**Setting the strain along [11-20] under uniaxial stress to obtain a target minimum direct gap for InP (wurtzite)**

In this exercise we ask at which strain along [11-20] under uniaxial stress the minimum direct gap of InP (wurtzite) reaches 0.592 eV, within 0.006 eV. We answer the question with PBEsol calculations in the unnamed code. You are limited to the settings -2.4, -1.6, -0.8 and 0 %, and no runs can be made at values in between.

At -1.6 %, where we start, the calculation gives 0.580 eV.

This is too low, and from a single run we cannot tell which way to go, so we make a second run at -2.4 %. It gives 0.545 eV.

That moved us away from the target, so the next run is on the other side, at 0 %. It gives 0.636 eV.

A linear estimate from the last two runs puts the target at roughly -1.16 %. The nearest setting available is -0.8 %, which gives 0.611 eV.

Since -1.6 % and -0.8 % are neighbouring settings and neither of their results comes within the tolerance of the target, there is nothing left to try, even though the target of 0.592 eV lies between them. We therefore record -1.6 %, with 0.580 eV, as the closest setting, and note that linear interpolation puts the target at about -1.29 %.